Calculations with PET-OMat-S+D3(BJ) in UPET are used to establish the biaxial strain in the (010) plane that gives YNbO4 (P2/c) a strain normal to the plane of 1.43 %, to within 0.10 %. No settings other than -1.5, -0.75, +0.75 and +1.5 % are available for runs.

A first calculation is made at -0.75 %, with the result 0.73 %.

So far the value is too low. It is known that a crystal that is stretched in a plane usually gets thinner across it, and the search is therefore moved to -1.5 %, where 1.48 % results.

With this result inside the tolerance, the search is complete after two runs.